Which of the crystals that contain scandium has the wanted band gap

We look for a crystal among 10 crystals that contain scandium with a band gap of 0.6 eV, to within 0.1 eV. Each candidate is calculated separately, using LDA in CP2K 2026.2.

For each candidate, the mean nearest-neighbour distance is already available from earlier calculations. The values are as follows.

```
candidate,structure,mean nearest-neighbour distance (Å)
Sc4CCl4O,P2/m,2.348
Sc4Sb3AsTe4Se8,R3m,2.721
ScAl6Ga4InN12,P1,1.898
Sc4SbAs3Te4Se8,R3m,2.695
Y3Sc2AlN6,P2/m,2.240
ScAl2GaO6,P-3m1,1.884
ScGaN2,P4/mmm,2.164
Y2Sc5GaN8,C222,2.220
ScAlGaN3,I4mm,2.015
ScAl2Ga2N5,C2/m,2.032
```

Among crystals that contain scandium, a larger mean nearest-neighbour distance has mostly gone with a smaller band gap in earlier results, and the search uses this to choose the next candidate. The first candidate is Sc4Sb3AsTe4Se8, and its band gap comes out as 0.4 eV. The target lies above this result, so the search continues with Sc4CCl4O, which has a smaller mean nearest-neighbour distance of 2.348 Å. It yields 0.0 eV. The result for Sc4CCl4O does not follow the rule of thumb and moves away from the target. We keep in mind that the mean nearest-neighbour distance is not the only factor and go on. Since the value is too low, we pick Y2Sc5GaN8, whose mean nearest-neighbour distance is smaller at 2.220 Å. The calculation gives 0.2 eV. From a straight line through the last two points, the target should lie near a mean nearest-neighbour distance of 1.964 Å. Among the remaining candidates, ScAlGaN3 (2.015 Å) is closest, and it yields 0.6 eV. Its result is within the tolerance, so the search stops here with this crystal as the answer.